At which shear strain between [11-20] and [1-100] does the minimum optical phonon frequency of YScInN3 (P3m1) reach 96.92 cm⁻¹, within 0.40 cm⁻¹? We answer this with PBE calculations in VASP 6.6.1. The calculations can be set up for the following settings and no others: 0, +1.5, +3 and +4.5 %.

At +4.5 %, the first calculation yields 90.56 cm⁻¹. The first result, taken at an end of the range, was too low. This leaves only one direction open. Running with +3 % gives 93.75 cm⁻¹. Fitting a straight line to the last two results puts the target near +1.5 %. The run at +1.5 %, the nearest setting, gives 96.66 cm⁻¹. This meets the target of 96.92 cm⁻¹ within the tolerance, and the search stops.